For TiNbV2O8 (Pmmm), which pressure gives a maximum atomic spin moment of 1.36 μB, within 0.01 μB? We answer this with calculations in VASP 6.6.1, using AM05+U. The crystal structures had been relaxed beforehand with another method, PBEsol. The choice of settings is limited to 0, 5, 10 and 20 GPa, and no further values can be calculated.

At 5 GPa, the starting point, the result is 1.39 μB.
Too high, then. Since one run alone does not indicate the direction, we make a second at 0 GPa and obtain 1.43 μB.
Drawing a straight line through the last two results, we expect the target at about 8.7 GPa. The nearest setting we can use is 10 GPa. It gives 1.36 μB.
This is within the tolerance of the target, and the search is complete.